This section identifies which of 13 crystals of space group R-3m that contain selenium has a volume per atom of 24.57 Å³, within 0.60 Å³. We calculated candidates one by one with PBEsol in VASP. The table gives the mean atomic mass, known beforehand for all candidates.

| candidate | mean atomic mass (u) |
|---|---|
| Sr2TeSe | 95.5 |
| PtSn3Se2S6 | 75.1 |
| Cd2Pb3Te4Se | 143.6 |
| Mg2TeSe | 63.8 |
| Ca2TeSe | 71.7 |
| MgBeSe2 | 47.8 |
| Pb5Te4Se | 162.5 |
| HfTiSe4 | 90.4 |
| Sn2Se3S | 84.4 |
| ScAuSe2 | 100.0 |
| MgSe2 | 60.7 |
| Zr2SeN | 68.9 |
| Ga2HgSe2 | 99.6 |

For crystals of space group R-3m that contain selenium, earlier results show that the volume per atom is mostly larger where the mean atomic mass is higher. The search made use of this.

We began with Pb5Te4Se, which gives 32.36 Å³.

The result exceeds the target. ScAuSe2, with its lower mean atomic mass of 100.0 u, gives 25.35 Å³.

A linear estimate places the target near a mean atomic mass of 93.0 u. The closest remaining candidate is Sr2TeSe, with 95.5 u, which gives 32.90 Å³.

With Sr2TeSe, the value moved away from the target. The mean atomic mass is therefore not all that matters, and we continued the search. To lower the result, we chose MgSe2, whose mean atomic mass is lower (60.7 u). This gives 24.51 Å³.

This is the crystal that was sought.